Finding the biaxial strain in the (001) plane that gives InSb (I-4m2) a wanted density

At which biaxial strain in the (001) plane does the density of InSb (I-4m2) reach 7.26 g/cm³, within 0.01 g/cm³? This is answered with PBEsol calculations in Quantum ESPRESSO 7.5. Possible runs are restricted to the settings -0.8, 0, +0.8 and +1.6 %.

At -0.8 % the result is 7.45 g/cm³.

The value so far is too high. Since stretching a crystal usually lowers its density, the next setting should lie on the side that corrects this, so the next run uses +0.8 %. It gives 7.26 g/cm³.

With this, the target 7.26 g/cm³ is met within the tolerance. The search is complete.